Reaching a set lattice parameter b in Si7Ge4Sn (Cm) by changing the share of Ge replaced by C

For Si7Ge4Sn (Cm), which share of Ge replaced by C brings the lattice parameter b to 3.65 Å, within 0.04 Å? We calculate it with PET-OMat-S, using UPET. Only 0, 25, 50, 75 and 100 % are possible settings for a run here.

The first run, at 75 %, gives 3.34 Å. Too low, and with a single point the direction is unclear. A second run at 100 % gives 3.23 Å.

A linear estimate through the last two runs points to about 5 %. We run the nearest setting, 0 %, and obtain 3.99 Å. Drawing a line through the last two points puts the target near 45 %. We take 50 %, the closest option, and get 3.64 Å. That is inside the tolerance. No further runs are needed.

The following table puts the runs described above side by side, in the sequence they were made.

```json
[
  {"share replaced (%)": 75, "b (Å)": 3.34},
  {"share replaced (%)": 100, "b (Å)": 3.23},
  {"share replaced (%)": 0, "b (Å)": 3.99},
  {"share replaced (%)": 50, "b (Å)": 3.64}
]
```